We search for the biaxial strain in the (0001) plane that brings the mean nearest-neighbour distance of Ga4SeS3 (P3m1) to 2.394 Å, allowing 0.001 Å, using PBE+D3(BJ) in GPAW. Runs are possible only at -0.75, 0, +0.75 and +1.5 %, so the answer is limited to these settings.

The first run, at -0.75 %, gives 2.380 Å. So far the result is too low. It is known that stretching a crystal usually moves its atoms apart. This points to 0 % as the next setting, which yields 2.387 Å. A straight line through the last two runs reaches the target at about +0.75 %. The nearest available setting is +0.75 %, which gives 2.394 Å. With this, the target is met and the search is complete.